At which strain along [111] under uniaxial stress does the minimum direct gap of BP (zinc blende) reach 3.306 eV, within 0.030 eV? We answer this with PBEsol calculations in VASP. The calculations can be set up for the following settings and no others: -4.5, -3, -1.5 and 0 %.

The search begins at 0 %, with a result of 3.374 eV. The first result, taken at an end of the range, was too high. This leaves only one direction open. Running with -1.5 % gives 3.200 eV. No available setting meets the target of 3.306 eV. It lies between the results for the neighbouring settings -1.5 % and 0 %, but both miss the tolerance. The best of the two is 0 %, which gives 3.374 eV. Linear interpolation places the target near -0.6 %.